Crystals of space group P422: picking a crystal by its density

The task is to find, among 10 crystals of space group P422, one with a density of 6.459 g/cm³, to within 0.100 g/cm³. Each candidate needs its own PET-OMat-S calculation in UPET. The mean atomic mass is known for all candidates and appears in the following table.

| candidate | mean atomic mass (u) |
|---|---|
| In8Co2AgAu | 111.77 |
| HfTi2VO8 | 37.76 |
| Mn2In8CuAu | 107.41 |
| ZrHfTi2O8 | 41.12 |
| Ta8Ni3Pt | 151.56 |
| Nb8Ni2SiSb | 84.21 |
| HfTi2GeO8 | 39.57 |
| HfWTe8 | 138.31 |
| Nb8GaNi2Si | 79.87 |
| ZrHfGe2O8 | 45.25 |

Earlier results for crystals of space group P422 show that a higher mean atomic mass mostly goes with a higher density. We use this to choose the next candidate. For Ta8Ni3Pt, the first candidate, you obtain 15.555 g/cm³. Too high, so you choose HfTi2VO8, whose mean atomic mass is lower at 37.76 u. The calculation gives 6.202 g/cm³. A linear estimate from the last two results points to a mean atomic mass near 40.89 u. The closest remaining candidate is ZrHfTi2O8 (41.12 u), which yields 6.394 g/cm³. The value is close enough to 6.459 g/cm³, so this crystal is the answer.